Goal: find the biaxial strain in the (0001) plane at which the band gap of ScInN2 (P3m1) equals 1.49 eV to within 0.01 eV. Method: PBE calculations in SIESTA. All structures had first been relaxed with PBEsol. The properties were then calculated with another method. Runs can be done at -1, 0, +1 and +2 %, and at no other setting.

At 0 %, the first run gives 1.59 eV. The result is too high, and one point does not give a direction. A second run at -1 % gives 1.60 eV. Since the result moved the wrong way, we change direction and run at +1 %. The result is 1.49 eV. No further runs are needed, because this value is within the tolerance. In total, the search took three runs.